The aim here is to find the pressure at which the density of GaBPN (P3m1) reaches 4.502 g/cm³ within 0.020 g/cm³, using PBEsol calculations in GPAW 26.7.0. Runs are available at 0, 5, 10 and 15 GPa and at no other settings, which means the setting in question can only be one of these.

The search begins at 0 GPa, where the result is 4.367 g/cm³. It is known that pressure raises the density. With the current value too low, this pointed the search toward 5 GPa, and the run there gave 4.489 g/cm³. The result is within the tolerance of the target, which concludes the search.